A search of crystals that contain lithium by minimum direct gap

This section searches 9 crystals that contain lithium for one with a minimum direct gap of 3.54 eV. A deviation of 0.08 eV is allowed. Each candidate is calculated separately with LDA in GPAW.

We begin with known values. The following table gives the formation energy of each candidate from earlier calculations.

```
candidate      structure  formation energy (eV/atom)
NaLi5Cl6            C2/m                       -2.01
Na2Li2TeSe          P4mm                       -1.09
Li3N           ReO3 type                       -0.50
LiMgBi      half-Heusler                       -0.48
Li2BiCl5            I4/m                       -1.53
NaLiSe            P4/nmm                       -1.20
Li2PtH4           I4/mmm                       -0.52
Li2InCl5            I4/m                       -1.57
LiInTe2            I-42d                       -0.59
```

Among crystals that contain lithium, a higher formation energy mostly goes with a smaller minimum direct gap. This is known from earlier results. It helps us choose the next candidate.

The first crystal to be calculated is LiMgBi. It gives 0.68 eV. This result is too low. So the next candidate should have a lower formation energy. I chose Li2InCl5, with a formation energy of -1.57 eV/atom. It gives 2.75 eV. A straight line through the last two results puts the target at a formation energy of about -1.99 eV/atom. Of the remaining candidates, NaLi5Cl6 comes nearest, with -2.01 eV/atom. It gives 6.16 eV. After three runs, no matching crystal was found. The search rule and the earlier results set the expected formation energy between -2.01 eV/atom and -1.57 eV/atom. However, no untried candidate has a formation energy in this interval. The nearest result belongs to Li2InCl5, with a value of 2.75 eV.